### Finding the strain along [110] under uniaxial stress that gives TiCoSb (half-Heusler) a desired volume per atom

For TiCoSb (half-Heusler), the strain along [110] under uniaxial stress is sought at which its volume per atom comes to 16.18 Å³, within 0.02 Å³, by means of PET-MAD-S 1.6+D3(BJ) calculations performed with UPET 0.3.1. Calculations are available only at -2.4, -1.2, 0, +1.2 and +2.4 %, so the answer can be given only in terms of these settings.

Starting at 0 %, the first run returns 16.35 Å³. The value obtained so far is too high, and since stretching a crystal usually gives it more volume, the next run was placed at -1.2 %, which gave 16.25 Å³. A linear estimate from the two latest runs gives about -2.0 % for the target, and the nearest available setting, -2.4 %, produces 16.17 Å³. No further calculation is required, as this result already lies within the tolerance.